## Search over biaxial strain in the (001) plane for the wanted in-plane stress of NiF2 (rutile)

The question for NiF2 (rutile) is at which biaxial strain in the (001) plane its in-plane stress reaches 2.57 GPa, within 0.30 GPa. We are answering it with PBEsol calculations in the unnamed code. For now, the set of settings we can run is limited to -1.6, -0.8, +0.8 and +1.6 %.

At +0.8 %, the starting point, the result is 1.35 GPa. So far the result is too low. Since more stretching needs more tensile stress, we moved to +1.6 % next, and that gave 2.63 GPa. That result falls inside the tolerance, which completes the search. For exactly 2.57 GPa, interpolation between the runs gives a setting of about +1.562 %.